**Finding the pressure that gives BiSCl (Pnma) a chosen band gap**

The aim here is to find the pressure that gives BiSCl (Pnma) a band gap of 1.58 eV within 0.01 eV. All calculations were done with PBE+D3(BJ) in GPAW. Only 0, 1.5, 3 and 6 GPa can be used as settings.

At 0 GPa, the first calculation yields 1.76 eV. First run: an extreme setting, and the value is too high. There is nothing further out in that direction, so the search moves the other way. 1.5 GPa gives 1.69 eV.

A linear estimate from the last two points gives about 3.9 GPa, so I chose the nearest available setting, 3 GPa. This yields 1.64 eV. Drawing a straight line through the two most recent results puts the target at roughly 4.8 GPa. The nearest setting I can use is 6 GPa. It gives 1.58 eV. This is within the tolerance of the target, so I stopped the search here.